Here the pressure serves as the setting to be tuned. The goal is a mean nearest-neighbour distance of 2.6471 Å for InSe (P6_3/mmc), within 0.0010 Å, as calculated with LDA in SIESTA. Runs could be carried out at 0, 0.5, 1 and 2 GPa and at no other setting.

The initial setting is 0.5 GPa. It gives 2.6407 Å.

The last result was too low. The correction follows from the fact that pressure usually brings the atoms closer together. The next run was made at 0 GPa. This gave 2.6465 Å. The result meets the target of 2.6471 Å within the tolerance. No further run is needed, and the search ends after two runs.